Candidates are taken from 9 crystals that contain nitrogen and calculated one by one with ABINIT 10.8.3 at the G0W0@LDA level, until one has a band gap within 0.07 eV of 1.09 eV. Crystal structures were relaxed with PBE before these calculations. The following table lists the known mean atomic mass of each candidate.

```
candidate,mean atomic mass (u)
ScInN2 (P4/mmm),46.95
Be2AlN2Cl (P-6m2),18.08
Sc2GaN3 (P-3m1),33.61
Ga2InN3 (P-3m1),49.38
Sc2InN3 (P-3m1),41.13
AlN (wurtzite),20.49
Sc2AlN3 (P-3m1),26.49
MgSiN2 (P3m1),20.10
InBN2 (P3m1),38.41
```

Earlier results for crystals that contain nitrogen show that those with a higher mean atomic mass mostly have a smaller band gap. This guides the choice of candidates.

Sc2InN3 is calculated first. Result: 2.19 eV. This is too high, so a crystal with a higher mean atomic mass is next: Ga2InN3, with 49.38 u. It gives 1.13 eV. The result matches 1.09 eV, so this crystal is the one sought. The search ends after two runs.